Our target is a minimum direct gap of 1.910 eV, with a tolerance of 0.200 eV. The candidates are 11 crystals of two elements. We compute their minimum direct gaps one by one with G0W0@PBE in VASP 6.6.1. Before these calculations, all structures had been relaxed with rev-vdW-DF2.

Each candidate's mean atomic mass is given below. These values are known before the search begins.

| candidate | structure | mean atomic mass (u) |
|---|---|---|
| BN | P-6m2 | 12 |
| CrSe2 | P6_3/mmc | 70 |
| HgCl | I4/mmm | 118 |
| WTe2 | P6_3/mmc | 146 |
| SnO | Cmc2_1 | 67 |
| BN | R3m | 12 |
| SnSe | wurtzite | 99 |
| WTe2 | R3m | 146 |
| MoS2 | P6_3/mmc | 53 |
| SiC | zinc blende | 20 |
| SeBr | Aea2 | 79 |

Among crystals of two elements, a higher mean atomic mass mostly goes with a smaller minimum direct gap. This is known from earlier results. It helps us choose the next candidate. The first candidate is SnSe. Its minimum direct gap comes out as 0.886 eV. We are below the target. We therefore move to a lower mean atomic mass. The candidate CrSe2 has 70 u and gives 0.987 eV. The result falls short of the target. The next candidate should have a lower mean atomic mass. We take SnO, whose mean atomic mass is 67 u, and obtain 2.047 eV. That is close enough to 1.910 eV. This crystal is our answer.